Target: a mean nearest-neighbour distance of 2.4179 Å ± 0.0030 Å for Si5Ge2Sn (P3m1). Runs with GFN1-xTB in tblite vary the pressure until the target is met. Runs are possible only at 0, 2, 4 and 6 GPa.

At 0 GPa, the first result is 2.4531 Å. Because pressure usually brings the atoms closer together, a value that is too high calls for a step toward 2 GPa. That run yields 2.4343 Å.

A straight line through the last two results puts the target at roughly 3.7 GPa. At 4 GPa, the nearest setting available, the value is 2.4178 Å. The result is close enough to the target of 2.4179 Å. The search stops here.